At which share of Cl replaced by F does the volume per atom of Cs2CdCl4 (I4/mmm) equal 30.5 Å³, within 0.7 Å³? The question is answered by SevenNet-l3i5 calculations in SevenNet. Calculations can be carried out only at the following settings: 0, 25, 50, 75 and 100 %.

The initial run is made at 75 % and gives 26.4 Å³. With the value too low and the trend unknown, the next run is placed at 25 %, giving 33.2 Å³.

The straight line through the two most recent points crosses the target at about 45 %. A run at 50 %, the nearest available setting, gives 30.9 Å³. This result lies within the tolerance, and the search ended.